### Finding the strain along [100] under uniaxial stress that gives ZrHf3O8 (Amm2) a chosen uniaxial stress

Using PET-OMat-S in UPET 0.3.1, we look for the strain along [100] under uniaxial stress that gives ZrHf3O8 (Amm2) a uniaxial stress of -3.6 GPa, within 0.4 GPa. For this question the available settings are -1.6, -0.8, +0.8 and +1.6 %, and the answer must be drawn from among them.

The first run, at -0.8 %, gives -1.9 GPa. The value so far is too high. Since more stretching needs more tensile stress, the next setting lies on the side that corrects this, and it is -1.6 %. It gives -3.7 GPa. With this result inside the tolerance, the search is complete. It took two runs. An interpolation between the runs places the exact value of -3.6 GPa at about -1.556 %.